Setting the lattice parameter c of Y (hcp) by adjusting the pressure

The aim is to find the pressure at which the lattice parameter c of Y (hcp) equals 5.50 Å to within 0.01 Å. I use PBEsol calculations carried out with the unnamed code. The settings available to me were 0, 1.5, 3 and 4.5 GPa, and I have no results in between.

At 0 GPa, the first calculation yields 5.59 Å.

At this point my result was too high. It is known that pressure usually shortens the lattice parameters, so the next setting I chose was 3 GPa, and it yielded 5.50 Å. This is close enough to 5.50 Å to meet the tolerance, and I stopped there.